# Search over the strain along [001] under uniaxial stress for a desired volume per atom of W2Si3Ge (Pm)

We want to find the strain along [001] under uniaxial stress at which W2Si3Ge (Pm) has a volume per atom of 13.528 Å³, allowing a tolerance of 0.030 Å³. The calculations use r2SCAN in VASP. The calculations are restricted to the following settings: -3, -1.5, 0, +1.5 and +3 %.

The first run, at 0 %, gives 13.835 Å³.

Because stretching a crystal usually gives it more volume, a result that is too high tells us which side of the range to try next. We therefore choose −1.5 % and obtain 13.686 Å³.

Based on a linear estimate through the last two runs, the target should lie at about −3.1 %. At −3 %, the nearest available setting, the result is 13.539 Å³.

This is within the tolerance, and the search ends with three runs in total.